Among 10 crystals of space group P-6m2, one is sought whose net spin moment per atom lies within 0.01 μB of 0.09 μB. Each candidate is calculated in turn with PBE in CP2K. The crystal structures had been relaxed beforehand with PBE+D3(BJ). The density of states near the Fermi level of each candidate is known from earlier calculations and is listed below.

| candidate | DOS within 0.2 eV of the Fermi level (states/eV per atom) |
|---|---|
| TiTeS | 0.74 |
| ReTeSe | 0.83 |
| VMoSe4 | 0.21 |
| TaFeP2Cl2 | 0.42 |
| TiWTe2S2 | 0.57 |
| VWTe2S2 | 0.35 |
| TaVSe4 | 0.53 |
| VBiTe4 | 0.54 |
| NbFeS4 | 0.92 |
| VMoTe2S2 | 0.62 |

Earlier work on crystals of space group P-6m2 shows that a higher density of states near the Fermi level is mostly found together with a smaller net spin moment per atom, and this is used to direct the search. TiWTe2S2 is calculated first, giving a net spin moment per atom of 0.03 μB. This is too low, so a crystal with a lower density of states near the Fermi level is taken next: VWTe2S2, with 0.35 states/eV per atom. It gives 0.15 μB. The last two results, taken on a straight line, point to a density of states near the Fermi level of about 0.46 states/eV per atom. The next candidate is therefore TaFeP2Cl2 (0.42 states/eV per atom), giving 0.09 μB. This is the crystal that was sought, and the search ends.